## Finding the right thickness of a film with (10-10) faces for the mean nearest-neighbour distance of AlCuO2 (P6_3/mmc)

To find the thickness of a film with (10-10) faces at which AlCuO2 (P6_3/mmc) has a mean nearest-neighbour distance of 1.845 Å (within 0.001 Å), I did a series of PET-OMAD-S runs with UPET. The set-up only allows runs at 4.9, 7.4, 9.9 and 12.3 Å, so I can't check any intermediate values.

To begin with I did a run at 12.3 Å and got 1.853 Å. The first run used a setting at one end of the range, and its result was too high. That leaves only the settings on one side, so I tried 9.9 Å next, which gave 1.849 Å. Since the value moved towards the target without reaching it, I carried on in the same direction to 4.9 Å, which gave 1.834 Å. Since the target falls between what 4.9 Å and 9.9 Å gave, I did a run at 7.4 Å, which lies between the two, and got 1.844 Å. That falls within the tolerance, so no further runs were needed.